Task: find which of 10 crystals of space group P-43m that contain sulfur had a band gap of 0.443 eV, within 0.080 eV. The band gap was calculated with LDA in FLEUR, one candidate at a time. Before these runs, the structures had been relaxed using PBEsol.

The table gives the known mean atomic mass of every candidate.

```
candidate	mean atomic mass (u)
K4SnS4	44.8
Mg3ZnS4	33.3
MgZn3S4	43.6
NbCu3S4	51.5
Cd3HgS4	83.3
Mg3CdS4	39.2
Be4Te3S	56.4
CdHg3S4	105.3
Be4TeS3	32.5
TaCu3S4	62.5
```

Among crystals of space group P-43m that contain sulfur, a higher mean atomic mass had mostly gone with a smaller band gap in earlier results. The search was steered by this.

The first crystal calculated was MgZn3S4, with a result of 2.186 eV. The last result was above the target. Next was Cd3HgS4, chosen for its higher mean atomic mass of 83.3 u, and it gave 0.444 eV. The value fell within the tolerance, so the search ended with this crystal.